# Setting the in-plane stress of W3MoO12 (P4mm) by adjusting the biaxial strain in the (001) plane

At what biaxial strain in the (001) plane does W3MoO12 (P4mm) get an in-plane stress of 7.311 GPa, within 0.700 GPa? Calculations with PET-OMat-S in UPET answer that. Keep in mind that calculations could only be done for -1.6, -0.8, +0.8 and +1.6 %.

The first run, at -0.8 %, gives -3.618 GPa. Here the physics helps: more stretching needs more tensile stress. With the current value too low, the search moves to +1.6 %, giving 7.431 GPa.

Close enough: the result is within tolerance, and two runs were needed in total. To hit 7.311 GPa exactly, interpolation between runs suggests about +1.574 %.